What pressure puts the density of Pd4SiGe (Pmmn) at 9.92 g/cm³? Within 0.02 g/cm³ is good enough. We try settings one by one with PBE in CP2K. The choices are 0, 2, 4 and 6 GPa. Those are the only settings we can run.

First run: 0 GPa. Result: 9.68 g/cm³.
The last value was too low. We know pressure raises the density. That tells us the side to search. 2 GPa is next, and it gives 9.81 g/cm³.
A linear estimate from the last two runs says about 3.7 GPa. Closest available is 4 GPa. It gives 9.93 g/cm³.
Close enough to 9.92 g/cm³. We can stop.

Here are all the runs, in the order we made them.

```
pressure (GPa)  density (g/cm³)
0                          9.68
2                          9.81
4                          9.93
```